**Adjusting the density of MgCl2 (R-3m) by pressure**

The question for MgCl2 (R-3m) is at which pressure its density reaches 2.811 g/cm³, within 0.010 g/cm³. We answer it with LDA calculations in Quantum ESPRESSO. The calculations can only be run at the following settings: 0, 1, 2 and 4 GPa.

The first run, at 0 GPa, gives 2.519 g/cm³.

Our current result is too low. We know from physics that pressure raises the density. This points to 1 GPa as the next setting, and the calculation gives 2.617 g/cm³.

The last step went the right way but not far enough, so the next run is at 4 GPa, further on. It gives 2.811 g/cm³.

Since this lies within the tolerance, no further runs are needed. In total the search took three runs.